We ask what biaxial strain in the (0001) plane brings the minimum direct gap of InBSbP (R3m) to 0.507 eV, allowing a deviation of 0.020 eV. The answer is sought through calculations with PBEsol in GPAW 26.7.0. It should be kept in mind that the available settings are restricted to -1.5, 0, +1.5 and +3 %, and no calculation can be performed between or beyond them.

The search opens with a run at 0 %, which gives 0.653 eV. As the result is too high and one run is not enough to tell the direction, we try −1.5 % next, which gives 0.793 eV. The last two runs, joined by a straight line, suggest that the target is reached at about +1.6 %. We therefore take +1.5 %, the nearest setting, and obtain 0.519 eV. This lies within the tolerance, and the search ends here.